**The band gap of crystals of space group R3m that contain arsenic and selection of a candidate with the target value**

For a set of 10 crystals of space group R3m that contain arsenic, a candidate with a band gap of 0.73 eV, within 0.07 eV, was sought. The calculations were performed with VASP 6.6.1 and SCAN, one candidate at a time. All calculations were performed on geometries previously relaxed with r2SCAN. The mean atomic mass of each candidate, which is already known, is listed in the following table.

| candidate | mean atomic mass (u) |
|---|---|
| Ga4In3Sb2As5 | 88.68 |
| GaInAsP | 72.61 |
| Ga4In3As5P2 | 75.71 |
| GaIn4AsP4 | 72.78 |
| Al4CdAs4Te | 64.76 |
| Al4CdAs4S | 55.21 |
| AlIn4As2P3 | 72.90 |
| Al4Sb3As | 68.52 |
| GaAlAs2 | 61.64 |
| Al4CdAs4Se | 59.90 |

Among crystals of space group R3m that contain arsenic, a higher mean atomic mass has been found in earlier results to go mostly with a smaller band gap, and the selection was guided accordingly. The first candidate was Ga4In3As5P2, for which a band gap of 0.22 eV was obtained. This result is too low, so a crystal with a lower mean atomic mass was chosen next: Al4Sb3As, whose mean atomic mass is 68.52 u. It gave 0.73 eV. Since this result lies within the tolerance, the search was concluded with this crystal.